Search over biaxial strain in the (001) plane for a wanted volume per atom of Na2S (antifluorite)

It was to be found at which biaxial strain in the (001) plane the volume per atom of Na2S (antifluorite) comes to 23.14 Å³, within 0.05 Å³. For this, calculations were run with PET-OMat-S in UPET 0.3.1. Runs can only be carried out at the following settings: -1.6, -0.8, 0, +0.8 and +1.6 %.

The first run, at 0 %, gave 23.61 Å³. So far the value is too high. The next setting, -0.8 %, was picked on the side indicated by the fact that stretching a crystal usually gives it more volume, and it gave 23.37 Å³.

By a linear estimate through the last two runs, about -1.57 % would be needed. At -1.6 %, the nearest setting available, 23.11 Å³ was obtained. The tolerance is met by this value, so the search was concluded.